Searching crystals of three elements for a given Young's modulus

The question is which of these 10 crystals of three elements has a Young's modulus of 88.05 GPa, within 8.00 GPa. The Young's modulus is calculated with PET-OMat-S in UPET, one candidate at a time.

Earlier calculations give the mean nearest-neighbour distance for every candidate, listed below.

```
candidate  structure  mean nearest-neighbour distance (Å)
Si5PbC6         P31m                               1.9220
ZrFe2Sn2      I4/mmm                               2.7113
Al2CoNi         P2/m                               2.4747
YPt3B           R-3m                               2.3300
Ga2InAs3      P6_3mc                               2.5246
LiPdPt3       P2_1/m                               2.7130
Mn3Fe3Ni4     P4/mmm                               2.4932
Fe3Pd3Pt2      P-4m2                               2.7096
VPdSi          P-62m                               2.4769
TaMnSi         P-62m                               2.4610
```

For crystals of three elements, earlier results link a larger mean nearest-neighbour distance to a lower Young's modulus in most cases. This is used to pick the next candidate.

For Mn3Fe3Ni4, the first candidate, the result is 200.43 GPa. The last result lies above the target. Going to a larger mean nearest-neighbour distance, the choice is ZrFe2Sn2 with 2.7113 Å, giving 86.21 GPa. That is within the tolerance, so this crystal is the one being looked for.